For SnS2 (Fd-3m), the question was at which share of S replaced by O its bulk modulus would equal 79 GPa, to within 2 GPa. Runs with PBEsol in VASP were made to answer it. Runs were possible at 0, 12.5, 50, 75 and 100 % and at no intermediate or further settings.

The search began at 12.5 %, which gave 47 GPa.

The value was too low. Since one run alone did not show which way to go, a second run followed at 75 %, giving 78 GPa.

The result lay within the tolerance of the target, so the search for 79 GPa was complete after two runs.